The aim is to find the biaxial strain in the (100) plane at which the in-plane stress of Ga2Cd3SnO8 (Cm) reaches 1.92 GPa, within 0.40 GPa. Calculations with PBE in VASP are used to answer this. Runs can be performed at -2, -1, +1 and +2 %, and at no settings in between.

At +2 %, the first calculation gives a value of 3.28 GPa. At this point the result is too high. It is known that more stretching needs more tensile stress. This points the search toward +1 %, where the value is 1.73 GPa. The value is close enough to the target, and the search ends after two runs.